# Screening crystals of space group R3 for a chosen band gap

With WC in SIESTA, the band gap of 12 crystals of space group R3 is calculated in turn to find one within 0.1 eV of 3.0 eV. Earlier calculations supply the following values of volume per atom:

| candidate | volume per atom (Å³) |
|---|---|
| Ag6AsPO6 | 13.6 |
| Al3GaS6 | 17.7 |
| HfZn2SiO6 | 10.0 |
| Al3GaSe6 | 20.9 |
| MnCoRu2O6 | 9.8 |
| AlGaIn2O6 | 10.8 |
| HfZn2GeO6 | 10.6 |
| AlGa3O6 | 9.6 |
| Al3GaO6 | 9.0 |
| Li2TaNbO6 | 10.6 |
| ZnCdSn2O6 | 12.3 |
| ZnCd5S6 | 23.9 |

The choice is guided by earlier results for crystals of space group R3: where the volume per atom is larger, values of band gap are mostly lower.

1. For Al3GaSe6, the first candidate, the band gap is 0.6 eV.
2. The value is too low, so ZnCdSn2O6 is tried next for its smaller volume per atom of 12.3 Å³. It gives 1.0 eV.
3. Too low. Moving to a smaller volume per atom, the next candidate is AlGa3O6 (9.6 Å³), which yields 3.1 eV.

This is the crystal that was looked for, and the search ends.